Selection from crystals of space group Pmm2 that contain germanium by bulk modulus

Calculations with MACE-MPA-0 in MACE were made, one candidate at a time, to find which of 12 crystals of space group Pmm2 that contain germanium had a bulk modulus of 86.18 GPa within 3.00 GPa.

The candidates, with their formation energy from earlier calculations, were as follows.

```
candidate      formation energy (eV/atom)
ZrPtSiGe                          -0.6410
Si2Ge3Pb2C                         0.3478
SiGeSn2                            0.1202
Zr2Pt2Si3Ge                       -0.6588
TiSi2Ge4SnO16                     -2.1652
Si11Ge                             0.0037
Pd2SiGe                           -0.4251
Ge7Pb                              0.1006
Zn2Cd2GeSnO8                      -1.5248
NaAgGeO3                          -1.3492
SiGe2Sn                            0.0724
Si2Ge3SnPbC                        0.3120
```

Earlier results for crystals of space group Pmm2 that contain germanium showed that those with a higher formation energy mostly had a lower bulk modulus. This guided the choice of candidates.

Si2Ge3Pb2C came first and gave a bulk modulus of 43.73 GPa. Being too low, the result pointed to a lower formation energy. Pd2SiGe (-0.4251 eV/atom) was calculated next and gave 122.85 GPa. A linear estimate from the last two results pointed to a formation energy of about -0.0669 eV/atom. The nearest remaining candidate was Si11Ge (0.0037 eV/atom), which gave 84.69 GPa. Its result matched 86.18 GPa within the tolerance, which made it the crystal looked for.